For WMoSe2S2 (Pm), the effective hole mass depends on the biaxial strain in the (001) plane. The aim is an effective hole mass of 0.684 mₑ, within 0.008 mₑ. We calculate it with rev-vdW-DF2 in CP2K. Before these calculations, all structures were relaxed with PBE+D3(BJ). The choice of setting is limited. A run can be made at -1, 0, +1 and +2 % only.

The first setting is 0 %. It gives 0.779 mₑ. The value is above the target. The direction to move is not yet known, so we try +1 %. The result is 0.729 mₑ. A straight line through the last two runs reaches the target at about +1.9 %. The nearest available setting is +2 %. It gives 0.688 mₑ. The result is close enough to 0.684 mₑ. The search is complete after three runs.